The search concerns 10 crystals that contain oxygen, and the goal is a band gap of 2.5 eV, within 0.2 eV. With AM05 in ABINIT, the candidates are calculated one at a time. Geometries were taken from an earlier relaxation with HSE06. Each candidate's mean atomic mass is known beforehand and appears in the table below.

<table>
<tr><th>candidate</th><th>structure</th><th>mean atomic mass (u)</th></tr>
<tr><td>SrSnO3</td><td>I4/mcm</td><td>50.9</td></tr>
<tr><td>MgTiO3</td><td>R-3</td><td>24.0</td></tr>
<tr><td>SrBi2O6</td><td>P-31m</td><td>66.8</td></tr>
<tr><td>Sr2CuAuO4</td><td>C2/m</td><td>62.5</td></tr>
<tr><td>SnO2</td><td>I-42d</td><td>50.2</td></tr>
<tr><td>BaO</td><td>NiAs type</td><td>76.7</td></tr>
<tr><td>Sr2AgAuO4</td><td>C2/m</td><td>68.0</td></tr>
<tr><td>MgHfO3</td><td>R-3</td><td>50.2</td></tr>
<tr><td>W2SO5</td><td>P4mm</td><td>60.0</td></tr>
<tr><td>SiO2</td><td>I-42d</td><td>20.0</td></tr>
</table>

Among crystals that contain oxygen, a higher mean atomic mass has mostly gone together with a smaller band gap in earlier results, and the search makes use of this.

1. For Sr2AgAuO4, the first candidate, the calculation gives 1.5 eV.
2. The result lies below the target. The next candidate therefore has a lower mean atomic mass, namely W2SO5 at 60.0 u, and gives 0.6 eV.
3. The result for W2SO5 moved away from the target, against the rule of thumb, so the mean atomic mass is evidently not all that counts. The search therefore continues. With the last value too low, SnO2 is taken next, as its mean atomic mass (50.2 u) is lower. The calculation yields 2.5 eV.

Here the target of 2.5 eV is met, and the crystal in question has been found after three runs.